Question: which of 13 sheets that contain sulfur reaches an effective hole mass of 1.41 mₑ, within 0.07 mₑ? Candidates are taken one by one and calculated with PBE+D3(BJ) in GPAW 26.7.0. The minimum direct gap of each candidate is known from earlier calculations:

| candidate | form | minimum direct gap (eV) |
|---|---|---|
| Hf2SnS6 | 2 layers | 1.557 |
| Bi2SeS2 | single layer | 1.386 |
| GeS2 | single layer | 1.649 |
| Mo2TeSe2S | 2 layers | 1.313 |
| Al6Te3Se2S | single layer | 1.531 |
| Mo2SeS3 | single layer | 1.689 |
| Mo2Se3S | single layer | 1.556 |
| Hf2SeS3 | 2 layers | 0.815 |
| Sn4TeSe4S3 | single layer | 0.727 |
| In8Se5S3 | 2 layers | 1.254 |
| ZrHf2Ti2S10 | 2 layers | 0.907 |
| ZrHf3Se3S5 | 2 layers | 0.663 |
| ZrSnSe3S | single layer | 0.996 |

The choice is guided by a trend seen earlier for sheets that contain sulfur. Those with a larger minimum direct gap mostly show a larger effective hole mass. We start with Al6Te3Se2S. Its effective hole mass comes out as 1.86 mₑ. The result is too high. We move to a crystal with a smaller minimum direct gap, Mo2TeSe2S (1.313 eV), which gives 1.44 mₑ. So this crystal meets the target 1.41 mₑ, and no further candidates need to be checked.